# Which of the crystals of four elements reaches the target effective electron mass

Which of 10 crystals of four elements reaches an effective electron mass of 0.6 mₑ within 0.1 mₑ? We answer this by calculating each candidate in turn with AM05 in SIESTA. We take the crystal structures as relaxed with PBE and do not relax them again.

Previous calculations supply the band gap for each candidate, listed here.

```
candidate   structure  band gap (eV)
KNa2Nb3O9        P3m1            2.3
AlGaInN3         P3m1            0.9
Sc3AlGa2N6         Cm            2.4
Mg2ZnCdO4        P4mm            0.5
Cd4TeSe2S          Cm            0.5
Y2Sc3AlN6        P3m1            1.4
Al3B2As3P2        R3m            0.7
LaScAl2O6         R32            3.8
LaAl2BiO6         R32            2.6
ScAlBi2O6          R3            2.9
```

Earlier results for crystals of four elements show that those with a larger band gap mostly have a larger effective electron mass. This guides the choice of candidates.

The search starts with Sc3AlGa2N6 and yields 0.3 mₑ.

Too low. The next candidate, LaAl2BiO6, has a larger band gap (2.6 eV) and yields 0.3 mₑ.

Since the value lies below the target, we choose a larger band gap and calculate ScAlBi2O6 (2.9 eV), which gives 0.6 mₑ.

The search therefore ends with this crystal after three runs.